The aim is to find the pressure at which the lattice parameter c of Ga5AsP4 (R3m) reaches 47.43 Å, within 0.02 Å. This is determined by a series of MACE-MPA-0+D3(BJ) calculations in MACE. Within this study, a crystal can be evaluated at 0, 0.5, 1 and 2 GPa only.

At 0 GPa, the initial calculation yields 47.62 Å.

So far the value is too high. It is known that pressure usually shortens the lattice parameters. The search therefore moves to 1 GPa, and the result is 47.43 Å.

With this result inside the tolerance, the search is complete after two runs.